At which pressure does the density of Mg2TiO4 (spinel) reach 3.686 g/cm³, within 0.010 g/cm³? Calculations with PBE in VASP answer this. Only the settings 0, 2.5, 5, 7.5 and 10 GPa are available for calculation.

At 0 GPa, the calculation returns 3.524 g/cm³.

The current value is too low. It is known that pressure raises the density, so the search shifts to 5 GPa and finds 3.634 g/cm³.

A linear estimate places the target around 7.4 GPa. We take the nearest setting, 7.5 GPa, and obtain 3.685 g/cm³.

That is within the tolerance, so the search stops here.